This section searches 12 crystals that contain indium for a longitudinal speed of sound of 3.6 km/s, with a tolerance of 0.1 km/s. Each candidate is calculated in turn with optB88-vdW using SIESTA.

Each candidate's mean atomic mass is known in advance and appears in the following table.

\begin{tabular}{lr}
\hline
candidate & mean atomic mass (u) \\
\hline
LaIn (CsCl type) & 126.86 \\
Mg2InAgSe4 (I-42m) & 73.40 \\
GaInSb2 (P-4m2) & 107.02 \\
InF3 (R-3c) & 42.95 \\
InP (zinc blende) & 72.90 \\
InAs (zinc blende) & 94.87 \\
Al3InN4 (P-43m) & 31.47 \\
Cs2InAgBr6 (Fm-3m) & 96.79 \\
AlIn3N4 (P-43m) & 53.43 \\
GaInSbP (R3m) & 84.32 \\
Y2InN3 (P-3m1) & 55.78 \\
InAlN2 (P-4m2) & 42.45 \\
\hline
\end{tabular}

Within crystals that contain indium, earlier results link a higher mean atomic mass to a smaller value of longitudinal speed of sound in most cases. The candidates are chosen accordingly. The calculation for LaIn, taken first, yields 3.4 km/s. Too low a value calls for a lower mean atomic mass, so GaInSb2 (107.02 u) follows. It gives 3.6 km/s. With this result the search for a crystal matching 3.6 km/s is complete.